We now ask which of 13 crystals of three elements has a band gap of 4.1 eV, within 0.3 eV, calculating the band gap for one candidate at a time with G0W0@PBE in ABINIT. The crystal structures used here had been relaxed beforehand with PBEsol. For each candidate the mean atomic mass is already known, as the following table shows.

| candidate | mean atomic mass (u) |
|---|---|
| KCdF3 (cubic perovskite) | 41.70 |
| BaMg2Bi2 (P-3m1) | 120.78 |
| PbTiO3 (Amm2) | 60.61 |
| Sc2InN3 (P-3m1) | 41.13 |
| ScTaO4 (Cmmm) | 48.32 |
| CaTiO3 (R3m) | 27.19 |
| KNbO3 (R3m) | 36.00 |
| AlPO4 (I-4) | 20.33 |
| RbAuSe (Cmcm) | 120.47 |
| ScGaN2 (R-3m) | 35.67 |
| MgHg2S3 (P3m1) | 86.94 |
| YNbO4 (Cmmm) | 40.97 |
| KMgF3 (cubic perovskite) | 24.08 |

Within crystals of three elements, earlier results show that a smaller band gap is mostly found together with a higher mean atomic mass, and we let this guide the choice.

Our first choice is KMgF3, for which we obtain 11.4 eV.

As the last result is too high, we pick RbAuSe, whose mean atomic mass of 120.47 u is higher, and find 2.8 eV.

As the last result is too low, we pick MgHg2S3, whose mean atomic mass of 86.94 u is lower, and find 0.8 eV.

Contrary to the rule of thumb, MgHg2S3 took us further from the target, which shows that the mean atomic mass does not decide everything. The search goes on. Since the value is too low, the search turns to a lower mean atomic mass, choosing ScTaO4 (48.32 u). It gives 4.1 eV.

That falls within the tolerance, so the search ends here with this crystal after four runs.